**Search over biaxial strain in the (001) plane for a target mean nearest-neighbour distance in HfTi2WSi4 (Pm)**

Calculations with PBEsol in VASP serve to locate the biaxial strain in the (001) plane at which HfTi2WSi4 (Pm) reaches a mean nearest-neighbour distance of 2.429 Å, within 0.005 Å. Runs are possible at -3, -1.5, 0, +1.5 and +3 % only, so the answer has to be one of these settings.

The first run, at 0 %, gives 2.481 Å. So far the result is too high, and because stretching a crystal usually moves its atoms apart, the search moves to −1.5 %. There the calculation gives 2.455 Å. The last two runs, joined by a straight line, point to about −3.0 %. The run is made at −3 %, the nearest available setting, with a result of 2.429 Å. Here the target of 2.429 Å is met within the tolerance, after three runs in total.